## Shear strain ε_xz required for a target shortest interatomic distance in Y (hcp)

This section finds, by PBEsol calculations in the unnamed plane-wave code, the shear strain ε_xz at which the shortest interatomic distance of Y (hcp) comes within 0.003 Å of 3.473 Å. Calculations are available only at 0, +0.29, +0.57, +0.86, +1.14, +1.43, +1.71 and +2 %.

The first run, at 0 %, gives 3.489 Å.

Run 1 was placed at a boundary setting and returned a value above the target. All remaining candidates lie on one side of it. The next run, at +1.14 %, returned 3.456 Å.

A straight line through the last two results puts the target near +0.55 %. At +0.57 %, the nearest setting available, the value is 3.473 Å.

This is within the tolerance of the target, and the search ends.